The question is which of 13 crystals of two elements has a maximum zone-centre phonon frequency without LO shift of 128.7 cm⁻¹, within 20.0 cm⁻¹. The maximum zone-centre phonon frequency without LO shift is calculated for one candidate at a time with PBE in SIESTA.

The mean nearest-neighbour distance values below come from earlier calculations, one for each candidate.

```
candidate,structure,mean nearest-neighbour distance (Å)
NbN,NiAs type,2.2204
CoPt,CsCl type,2.6114
Rb2Bi3,Fmmm,3.4116
FeRu,CsCl type,2.5704
NbMo,CsCl type,2.7998
Sc2O3,P-3m1,2.1154
Hf2Cu,I4/mmm,2.8393
Zr2Cu,I4/mmm,2.8532
Cu2Pt,P-3m1,2.5867
LaIn3,Cu3Au type,3.3969
NaAu2,cubic Laves,2.9743
OsAs2,Pnnm,2.4827
Al2Pt,antifluorite,2.5867
```

In crystals of two elements, the mean nearest-neighbour distance and maximum zone-centre phonon frequency without LO shift have tended to move in opposite directions in earlier results: a larger mean nearest-neighbour distance mostly means a lower maximum zone-centre phonon frequency without LO shift. That guides the search.

First up is Hf2Cu, and its maximum zone-centre phonon frequency without LO shift is 161.1 cm⁻¹.

This is too high. Going to a larger mean nearest-neighbour distance leads to NaAu2, at 2.9743 Å, which gives 218.1 cm⁻¹.

With NaAu2 the value went the wrong way, contrary to the expected trend. The mean nearest-neighbour distance clearly does not determine everything. Since the result is too high, I moved to a crystal with a larger mean nearest-neighbour distance, namely LaIn3 (3.3969 Å), which gives 138.0 cm⁻¹.

This crystal matches the target within tolerance, which ends the search.